The question is at which biaxial strain in the (0001) plane the band gap of Al2O3 (R-3c) reaches 5.876 eV, within 0.040 eV. Calculations with AM05 in VASP answer it. Only the settings 0, +0.8, +1.6 and +2.4 % are available for runs.

At 0 % the result is 6.129 eV. The opening run used the extreme setting at one end. Its value lay above the target. The remaining candidates all lie on one side of it. Of these, +1.6 % comes next. It yields 5.642 eV.

By a linear estimate, the target lies near +0.83 %. The next run uses +0.8 %, which is nearest. It gives 5.885 eV. With 5.885 eV, the run at +0.8 % lies within the tolerance. The search is complete after three runs.